# ZrSn3S8 (C2/m): strain along [010] under uniaxial stress for a specified minimum direct gap

This search finds the strain along [010] under uniaxial stress for which ZrSn3S8 (C2/m) reaches a minimum direct gap of 0.619 eV, with a tolerance of 0.010 eV. Runs use PBE+D3(BJ) in VASP 6.6.1. The answer must come from runs at -0.5, 0, +0.5 and +1 %, since these are the only settings that can be computed.

A first calculation at 0 % yields 0.695 eV. The value is above target. To find the direction, the next run is at -0.5 %: 0.747 eV. From a straight line through the last two points, the target lies near +0.73 %. At +0.5 %, the nearest setting, the result is 0.641 eV. The last step went the right way but not far enough. The next run, at +1 %, gives 0.588 eV. Look at +0.5 % and +1 %. No other setting lies between them. The target of 0.619 eV falls between their results. But both results miss the tolerance. So the search ends with +0.5 % as the closest, at 0.641 eV. Drawing a straight line between the two results gives about +0.71 %.